**A crystal with a given effective hole mass among crystals that contain silicon**

Task: find which of 10 crystals that contain silicon has an effective hole mass of 0.51 mₑ within 0.09 mₑ, calculating the effective hole mass with PBE in VASP 6.6.1 for one candidate at a time. Before these calculations, the structures were relaxed using PBEsol. The table lists the band gap of every candidate, as known from earlier calculations.

```json
[
  {"candidate": "HfSiGe4N8 (C2/m)", "band gap (eV)": 1.05},
  {"candidate": "Si5SnC6 (Cm)", "band gap (eV)": 0.89},
  {"candidate": "Zn2SiSnO6 (R3)", "band gap (eV)": 2.42},
  {"candidate": "Si2N2O (Cmc2_1)", "band gap (eV)": 5.04},
  {"candidate": "Si2GeSnO8 (C2)", "band gap (eV)": 3.41},
  {"candidate": "Si3GeO8 (P3)", "band gap (eV)": 4.70},
  {"candidate": "Si7Ge (R3m)", "band gap (eV)": 0.52},
  {"candidate": "TiSiN2O (Cm)", "band gap (eV)": 2.10},
  {"candidate": "HfSiGe2O8 (Pm)", "band gap (eV)": 1.88},
  {"candidate": "HfSiCO6 (P1)", "band gap (eV)": 4.77}
]
```

Guide: for crystals that contain silicon, earlier results show a larger effective hole mass mostly where the band gap is larger.

1. HfSiCO6 comes first and yields 2.80 mₑ.
2. Too high. Next is HfSiGe4N8, whose band gap is smaller (1.05 eV). Result: 0.46 mₑ.

This crystal is therefore the answer, found after two runs.